Search over 11 crystals that contain aluminium for a formation energy of -0.62 eV/atom, within 0.09 eV/atom. Method: revTPSS. Program: VASP. One candidate per run.

Known volume per atom, taken from earlier calculations, per candidate:

| candidate | volume per atom (Å³) |
|---|---|
| NbAl12 (Im-3) | 16.90 |
| Al2In2SbAsP2 (Pm) | 25.78 |
| Al12W (Im-3) | 16.42 |
| AlGaInSb3 (P3m1) | 31.05 |
| Cr2AlC (P6_3/mmc) | 10.84 |
| Al4CoNiRu2 (R-3m) | 12.36 |
| Al3In2As3P2 (Imm2) | 23.99 |
| LaScAl2O6 (Imm2) | 10.34 |
| Al4Pt (Ccce) | 17.28 |
| Al3Ga3WO12 (R3) | 9.64 |
| AlRu (CsCl type) | 13.25 |

In earlier data on crystals that contain aluminium, candidates whose volume per atom is larger mostly also have a formation energy that is higher. The next pick relies on this.

First candidate: AlGaInSb3, with -0.06 eV/atom.

That is too high. So the next candidate has a smaller volume per atom: Al2In2SbAsP2, with 25.78 Å³. It gives -0.22 eV/atom.

A straight line through the last two points meets the target near a volume per atom of 12.61 Å³. Among those left, Al4CoNiRu2 is nearest with 12.36 Å³. Its result is -0.68 eV/atom.

That matches -0.62 eV/atom. Search done after three runs.